### Worked example: choosing from films with (100) faces by ionisation energy

The task is to find, among 9 films with (100) faces, a crystal whose ionisation energy is 5.20 eV within 0.08 eV. Each candidate is calculated in turn with PBEsol, using SIESTA. It should be borne in mind that the atomic positions and cell shapes come from a prior relaxation with HSE06. From earlier calculations, the band gap of each candidate is already known, as listed below.

\begin{tabular}{lrrr}
\hline
candidate & crystal structure & film & band gap (eV) \\
\hline
Zn3Hg2Se5(100) & Imm2 & 4.1 Å & 2.14 \\
GaAg2BS4(100) & I-4 & 5.5 Å & 1.66 \\
BaY2NiO5(100) & Immm & 7.5 Å & 0.45 \\
Sr2MgSb2(100) & Cmc2\_1 & 7.1 Å & 0.29 \\
Ag2SiSe3(100) & Cmc2\_1 & 12.0 Å & 1.24 \\
CdAg2SiTe4(100) & I-42m & 12.5 Å & 1.00 \\
InAg2BS4(100) & I-4 & 13.9 Å & 1.35 \\
MgSn2Pb2Se5(100) & Imm2 & 8.3 Å & 1.06 \\
LaZnPO(100) & P4/nmm & 8.0 Å & 1.36 \\
\hline
\end{tabular}

In earlier results for films with (100) faces, those with a larger band gap have mostly had a higher ionisation energy, so we choose candidates with this in mind. Take LaZnPO(100) first. Its calculated ionisation energy is 3.78 eV. Too low, so a larger band gap is wanted. We take Zn3Hg2Se5(100) (2.14 eV), which yields 5.77 eV. Too high, so a smaller band gap is wanted. We take GaAg2BS4(100) (1.66 eV), which yields 5.24 eV. This is the crystal that meets the target of 5.20 eV, and we stop after three runs.